We sought the pressure at which the linear thermal expansion coefficient at 300 K of AlSb (zinc blende) reaches -0.6 ×10⁻⁶/K, within 0.2 ×10⁻⁶/K, using PET-OMAD-S calculations in UPET 0.3.1. Runs can be carried out only at 0, 2, 4 and 6 GPa, with no intermediate settings.

The search starts at 0 GPa with a result of 2.4 ×10⁻⁶/K. With the first run placed at one end of the range of settings and its result too high, all remaining candidates lie on a single side. Among them, 2 GPa comes next, and it gives 1.4 ×10⁻⁶/K. The linear estimate based on the last two runs is about 6.0 GPa, and the closest setting that can be used, 6 GPa, gives -1.7 ×10⁻⁶/K. A straight line through the last two runs reaches the target at about 4.6 GPa. The nearest available setting is 4 GPa, which gives -0.6 ×10⁻⁶/K. The value is within the tolerance, which ends the search.